For ZnS (wurtzite), I need the biaxial strain in the (0001) plane that brings the elastic constant C33 to 166 GPa, within 1 GPa. The runs use PBEsol in Quantum ESPRESSO. I can only run the calculation at -3, -2, -1 and 0 %.

I begin with 0 % and get 151 GPa.
I started at one end of the available settings and the value was too low. Every remaining setting lies on one side. With -1 % the value is 159 GPa.
A straight line through the last two runs reaches the target at about -1.9 %. The nearest setting available is -2 %, which gives 166 GPa.
That meets the target of 166 GPa, and I end the search.